The question here is at which share of Si replaced by Ge the band gap of SiO2 (P6_3/mmc) reaches 5.343 eV, within 0.100 eV. I answer it with calculations using PBE in Quantum ESPRESSO 7.5. Runs are possible only at the following settings: 0, 25, 50, 75 and 100 %.

I start at 100 %, which gives 2.565 eV.

Only one direction is open now. The first run used the setting at the edge of the range and fell short, so the next run uses 50 %. Its result is 4.065 eV.

From the last two runs, a linear estimate gives 7 %. The closest setting available is 0 %, and it gives 5.371 eV.

That is close enough to the target of 5.343 eV, and the search stops after three runs.

Below is the full list of these runs, in the order in which they were run.

| share replaced (%) | band gap (eV) |
|---|---|
| 100 | 2.565 |
| 50 | 4.065 |
| 0 | 5.371 |